# Search over thickness of a film with (001) faces for a prescribed density of states near the Fermi level of Co3Ni2Pt (I4_1/amd)

To identify the thickness of a film with (001) faces giving a density of states near the Fermi level of 1.597 states/eV per atom (tolerance 0.020 states/eV per atom) for Co3Ni2Pt (I4_1/amd), we performed SOGGA calculations in VASP at several settings. All calculations used structures that had been relaxed beforehand with PBEsol. Runs are available at 5.3, 10.5, 15.8 and 21 Å and at no other settings.

The first run, at 10.5 Å, gives 1.298 states/eV per atom.

The value is too low. A further run at 21 Å was needed to determine the direction of the trend, and gives 1.215 states/eV per atom.

The last step went in the wrong direction, so the next run was made on the other side, at 5.3 Å. It gives 1.607 states/eV per atom.

With the target of 1.597 states/eV per atom now matched within the tolerance, the search ends after three runs.